Finding the pressure that gives HfTaNb2C4 (Cmmm) a desired density

This section seeks the pressure at which HfTaNb2C4 (Cmmm) attains a density of 10.727 g/cm³, to within 0.008 g/cm³, using r2SCAN as implemented in GPAW. Calculations are available only at 0, 1.5, 3 and 4.5 GPa, so the answer can be given only in terms of these settings.

The search begins at 1.5 GPa, where the calculation yields 10.777 g/cm³. The present value is too high. Given that pressure raises the density, the appropriate step is towards 0 GPa, and the run at that setting returned 10.723 g/cm³. This lies within the tolerance of the target, and the search therefore ends here.